We want to find, among 14 crystals that contain indium, a crystal whose minimum direct gap is 4.6 eV, allowing 0.2 eV. The minimum direct gap is calculated for one candidate after another with HSE06 in VASP. The geometry of each crystal comes from an earlier relaxation with PBEsol. The mean atomic mass is already known for each candidate, as listed below.

```
candidate    structure  mean atomic mass (u)
AlIn3O6             Cm                    47
AlInO3             R32                    38
AlIn4As5         I-4m2                    86
Sc2InN3           Immm                    41
ScGaIn2N4           Cm                    50
In2CdO4           Imma                    58
In2BSbAs2         Imm2                    85
YSc2In3N6         P3m1                    51
NbIn2SbO8           P2                    48
In5As2P3            Cm                    82
YGa2InN4         P-42m                    50
Ga2In2SbAs3         Pm                    89
InSb          wurtzite                   118
AlIn2As2P        I-4m2                    73
```

We are guided by earlier results for crystals that contain indium, in which those with a higher mean atomic mass mostly show a smaller minimum direct gap.

The search begins with AlIn4As5, whose minimum direct gap turns out to be 0.9 eV.

The result falls short of the target. Next comes AlInO3, with a lower mean atomic mass of 38 u, and it gives 4.5 eV.

So this is the crystal in question, and no further candidates need to be checked.